# Data on CuI (zinc blende): pressure and the resulting width of the top valence band

At which pressure does the width of the top valence band of CuI (zinc blende) come to 1.63 eV, within 0.04 eV? Calculations with PBE in the unnamed plane-wave code are used to answer this. Calculations are available only at the following settings: -2, -1, 0, 0.9, 2.1, 4.5, 9, 15, 22.5 and 30 GPa.

The search begins at 0 GPa, which gives 1.47 eV. Too low so far. To find out which way to move, a second run is made at 15 GPa, and it yields 2.38 eV. A straight line through the last two runs reaches the target at about 2.64 GPa. The nearest available setting is 2.1 GPa, which gives 1.64 eV. As this falls within the tolerance, the search is complete.